# Choice of strain along [11-20] under uniaxial stress to reach a specified density for MoS2 (P6_3/mmc)

Using VASP with r2SCAN+rVV10, a series of runs is made to locate the strain along [11-20] under uniaxial stress at which the density of MoS2 (P6_3/mmc) matches 4.93 g/cm³ to within 0.01 g/cm³. It should be borne in mind that the workflow permits runs at -1, 0, +1 and +2 % alone.

Run one is made at 0 % and gives 4.91 g/cm³. It is known that stretching a crystal usually lowers its density. With the present value too low, the search therefore moves to -1 %, which returns 4.94 g/cm³. This is within tolerance of the target, so the search ends here. By interpolation between the calculated points, the value would equal 4.93 g/cm³ at roughly -0.67 %.